# Searching crystals of space group R3m for a given minimum direct gap

Target: a minimum direct gap of 1.3 eV, within 0.1 eV. Candidates: 12 crystals of space group R3m. Method: LDA in FLEUR, one calculation at a time. The crystal structures were relaxed beforehand with a different method, rVV10. Candidates and their known mean atomic mass:

| candidate | mean atomic mass (u) |
|---|---|
| WS2 | 83 |
| MoTe2 | 117 |
| WTe2 | 146 |
| MoS2 | 53 |
| BN | 12 |
| GeTe | 100 |
| GeSnTeSe | 99 |
| SnBiSbS4 | 83 |
| WSe2 | 114 |
| MoSe2 | 85 |
| WO2 | 72 |
| SnPbTeSe | 133 |

The choice rests on earlier results for crystals of space group R3m. In these, the minimum direct gap mostly falls as the mean atomic mass rises.

Start with WTe2. Result: 1.0 eV. Too low. Next comes a crystal with a lower mean atomic mass, SnPbTeSe (133 u). Result: 0.2 eV. With SnPbTeSe the result got worse, not better. So the mean atomic mass is not the whole story. The search continues. Since the result is too low, the next candidate has a lower mean atomic mass. This is GeSnTeSe, with 99 u. Its result: 0.5 eV. The result is below the target. So the next pick is WO2, with a lower mean atomic mass of 72 u. It gives 1.4 eV. This is the crystal that was sought.